**Distance to the site's neighbours of ZnCu2GeS4 (I-42m) as a function of share of S replaced by Cl**

At which share of S replaced by Cl does ZnCu2GeS4 (I-42m) have a distance to the site's neighbours of 2.2769 Å, within 0.0100 Å? To be answered by PBEsol calculations in the unnamed plane-wave code. Runs are available only at 0, 3.12, 5 and 12.5 %.

Initial setting 3.12 %, result 2.4939 Å.
Too high. One run does not show the direction, so a second run at 5 %: 2.4976 Å.
The last step went the wrong way, so the next run is at 0 %. It gives 2.2775 Å.
This is within the tolerance around the target of 2.2769 Å, so the search ends here after three runs.